# Finding the strain along [100] under uniaxial stress that gives CuAg5Sn2 (Pmm2) a target density

The study seeks the strain along [100] under uniaxial stress at which CuAg5Sn2 (Pmm2) has a density of 9.340 g/cm³, within 0.004 g/cm³. We run PBE in VASP 6.6.1 to find it. Runs are available at -2.4, -1.2, 0, +1.2 and +2.4 % and at no other setting.

Our first run uses -2.4 % and returns 9.368 g/cm³. The value so far is too high. Since stretching a crystal usually lowers its density, the search moves to -1.2 %, which gives 9.356 g/cm³. From the last two runs, a linear estimate puts the target at about +0.4 %. The run at 0 %, the nearest available setting, returns 9.338 g/cm³. The value is close enough to the target, so the search concludes after three runs.